This search varies the biaxial strain in the (10-10) plane for GaAlN2 (P3m1). The target minimum direct gap is 2.71 eV, within 0.01 eV. Each run is a calculation with LDA in SIESTA. Calculations can be done at 0, +0.5, +1 and +1.5 % and at no other setting.

Start at 0 %. The run gives 2.89 eV. The first run used a setting at one end of the range. Its value was too high. Only settings on one side remain. The next run uses +1 %. It gives 2.71 eV. This lies within the tolerance. The search is complete after two runs.